**Reaching a chosen mean nearest-neighbour distance in Ni6SiGe (P4/mmm) by adjusting biaxial strain in the (001) plane**

We want to find the biaxial strain in the (001) plane at which Ni6SiGe (P4/mmm) attains a mean nearest-neighbour distance of 2.4070 Å, to within 0.0030 Å. This is done with a series of calculations using PET-OMat-S in UPET. A run is possible at each of -3.6, -2.4, -1.2 and 0 %, and these are the only settings we can use.

The search opens with a run at 0 %, and the result is 2.4733 Å. The result up to this point is too high. It is known that stretching a crystal usually moves its atoms apart, so the setting has to be shifted accordingly, and with -2.4 % the calculation gives 2.4391 Å. Drawing a straight line through the two latest results, we expect the target near -4.7 %. We therefore run at -3.6 %, the closest setting available, and obtain 2.4091 Å. With this result inside the tolerance, the search stops, having taken three runs in total.

The runs described above are gathered in the table that follows, arranged in the order in which they were performed.

```
strain (%)  mean nearest-neighbour distance (Å)
0                                        2.4733
-2.4                                     2.4391
-3.6                                     2.4091
```